Screening of crystals that contain cadmium for a target effective electron mass

I wanted to find out which of 8 crystals that contain cadmium had an effective electron mass of 0.166 mₑ, within 0.010 mₑ. The candidates were calculated one at a time with PBE+U in VASP. The crystal structures used here had been relaxed beforehand with PBEsol. Earlier calculations had given the minimum direct gap for each candidate, as shown in the following table.

```
candidate          minimum direct gap (eV)
CdSnH2O4 (Pm)                        1.177
CdS (P6_3mc)                         1.185
CdZnS2 (P3m1)                        1.489
Cd2SeSO8 (Amm2)                      2.597
CdSiH2O4 (Pm)                        2.696
Zn2Cd2TeSe3 (Pm)                     0.909
Mg2Zn3CdO6 (P3m1)                    1.873
TiCdH2O4 (Pm)                        3.067
```

For crystals that contain cadmium, earlier results had shown that a larger minimum direct gap mostly went with a larger effective electron mass. The next candidate was chosen with this in mind.

The search began with Cd2SeSO8. Its effective electron mass came out as 0.416 mₑ. The value was too high. The next candidate therefore had a smaller minimum direct gap: Mg2Zn3CdO6, with 1.873 eV, which gave 0.258 mₑ. A straight line through the last two results put the target at a minimum direct gap of about 1.451 eV. Of the remaining candidates, CdZnS2 came closest, with 1.489 eV, and it gave 0.162 mₑ. Since this was close enough to 0.166 mₑ, this crystal was the one looked for and the search ended after three runs.